Target: a mean nearest-neighbour distance of 2.497 Å ± 0.001 Å for GeSe (single layer), by adjusting the biaxial strain in its plane. Calculations: PBEsol, VASP. Runs are only possible at the settings -3, -1.5, 0, +1.5 and +3 %.

At 0 %, the calculation gives 2.505 Å. Too high, but one run alone gives no direction. A second run at +3 % gives 2.497 Å. This matches the target of 2.497 Å within tolerance. The search stops after two runs.